# Finding the strain along [001] under uniaxial stress at which SnSiO4 (Cmmm) reaches a target uniaxial stress

The aim is the strain along [001] under uniaxial stress at which SnSiO4 (Cmmm) has a uniaxial stress of 3.4 GPa, to within 0.4 GPa. Calculations use PBEsol in GPAW. Only the settings -1, -0.5, +0.5 and +1 % are available for calculation, and no values in between can be run.

At -0.5 %, the first calculation gives -1.9 GPa. It is known that more stretching needs more tensile stress. Because the current value is too low, the next run used +0.5 % and obtained 1.8 GPa. By a straight line through the last two runs, the target lies at about +0.93 %. Taking the nearest setting, +1 %, the result is 3.6 GPa. This is within the tolerance. The search is complete after three runs.

For reference, the runs described so far are listed below in the order of their execution.

| strain (%) | uniaxial stress (GPa) |
|---|---|
| -0.5 | -1.9 |
| 0.5 | 1.8 |
| 1 | 3.6 |